### Searching crystals of space group R-3 for a specified band gap

The task is to find which of 12 crystals of space group R-3 has a band gap of 5.511 eV, within 0.300 eV. The band gap is calculated for one candidate at a time with G0W0@PBEsol in VASP 6.6.1. Geometries were taken from a prior relaxation with PBE.

The mean atomic mass of each candidate is already known and is listed below.

```
candidate  mean atomic mass (u)
La2MoO6                   52.20
Li2WGeO6                  36.63
MgSiO3                    20.08
MgTiO3                    24.03
La2TeO6                   55.71
HfTeH2O6                  40.41
LiBiO3                    52.78
AlGaF6                    26.34
LiTaO3                    47.18
LiPF6                     18.99
HfWH2O6                   46.03
La2WO6                    61.96
```

For crystals of space group R-3, earlier results indicate that the band gap is mostly smaller where the mean atomic mass is higher. This trend is used to select the next candidate. Starting with LiBiO3, the calculated band gap is 2.213 eV. The result is too low. The next candidate therefore has a lower mean atomic mass: Li2WGeO6, at 36.63 u, which gives 4.076 eV. Joining the two latest results by a straight line gives a mean atomic mass of roughly 24.19 u for the target. Among those left, MgTiO3, with 24.03 u, lies nearest. Its result is 5.643 eV. This lies within the tolerance, which identifies this crystal as the one sought.